## Finding the pressure that gave CaSn2PbO6 (Amm2) a set lattice parameter b

The question was at which pressure the lattice parameter b of CaSn2PbO6 (Amm2) came to 8.06 Å, within 0.01 Å. This was answered by PBE calculations in VASP 6.6.1. The runs were limited to 0, 2, 4 and 8 GPa. No other settings were possible.

First run at 0 GPa: 8.11 Å.

The value so far was too high. Since pressure usually shortens the lattice parameters, the next run used 4 GPa, on the side this pointed to, and gave 8.02 Å.

From a straight line through the last two points, the target lay at about 2.2 GPa. At 2 GPa, the nearest available setting, the result was 8.06 Å.

The result lay within the tolerance, so the search stopped there.

The full list of runs, in order of execution, is given below.

```
pressure (GPa)  b (Å)
0                8.11
4                8.02
2                8.06
```